Which biaxial strain in the (0001) plane brings TaCo3 (R-3m) to the wanted density of states near the Fermi level

To find the biaxial strain in the (0001) plane at which the density of states near the Fermi level of TaCo3 (R-3m) comes to 1.098 states/eV per atom (within 0.006 states/eV per atom), I did a series of PBEsol calculations with VASP. Only -1.2, 0, +1.2 and +2.4 % are available as settings for these runs.

First I tried +2.4 % and got 1.143 states/eV per atom. After the first result came back too high at an end of the range, the search could only go one way. 0 % was next in line and returned 1.083 states/eV per atom. With the target between the values at 0 % and +2.4 %, the next setting was +1.2 %, which gave 1.111 states/eV per atom. Neither of the adjacent settings 0 % and +1.2 % gets within the tolerance, although 1.098 states/eV per atom lies between what they give. The best of them is +1.2 %, with 1.111 states/eV per atom. By linear interpolation the target would be reached at about +0.6 %, which is not one of the available settings.

For reference, here are all of these runs in a table, in the order they were done.

| strain (%) | DOS within 0.4 eV of the Fermi level (states/eV per atom) |
|---|---|
| 2.4 | 1.143 |
| 0 | 1.083 |
| 1.2 | 1.111 |